## Searching over the biaxial strain in the (0001) plane to reach a target band gap for InNi2SbO6 (R3)

For InNi2SbO6 (R3), we looked for the biaxial strain in the (0001) plane at which the band gap was 2.327 eV, give or take 0.006 eV. We ran HSE03 in VASP at one setting after another. As a first step, done beforehand, the crystal structures had been relaxed with PBEsol. We could only run calculations at 0, +1, +2 and +3 %, so we limited the search to these settings.

At +3 %, the first calculation gave 2.197 eV. We had started at one end of the range, and the result there was already too low. Because no setting lay further out on that side, the search could only continue in the other direction. The next run used +2 % and returned 2.253 eV. A linear estimate from the last two runs put the target near +0.7 %. We used +1 %, the closest setting we could take, and obtained 2.293 eV. Using a linear estimate from the last two runs, we expected the target at about +0.2 %. The run at 0 %, the nearest available setting, gave 2.324 eV. This was within the tolerance, so the search stopped here.